Among 10 crystals of space group R3m, we want the one that reaches an elastic constant C12 of 20.0 GPa, within 0.7 GPa. We compute the elastic constant C12 with PET-OMat-S+D3(BJ) in UPET, one crystal after another. Earlier calculations tell us the formation energy of all the candidates. Let us write them down.

| candidate | formation energy (eV/atom) |
|---|---|
| ScInN2 | −0.89 |
| Ga4In3P7 | −0.28 |
| Mg2AsBr | −0.76 |
| Al4GaAs4P | −0.41 |
| Ga4In3As7 | −0.21 |
| LuAgTeSe | −0.97 |
| SnPbAs2 | 0.09 |
| HgCdTe2 | −0.22 |
| AlGaSbAs | −0.20 |
| Ga4In3Sb7 | −0.04 |

Among crystals of space group R3m, a higher formation energy mostly goes with a lower elastic constant C12, judging by earlier results. That guides our choice here.

1. We begin with AlGaSbAs and get 36.5 GPa.
2. Too high. We move to a higher formation energy and take SnPbAs2, whose formation energy is 0.09 eV/atom. It gives 20.0 GPa.

So this is the crystal we are looking for, and we stop after two runs.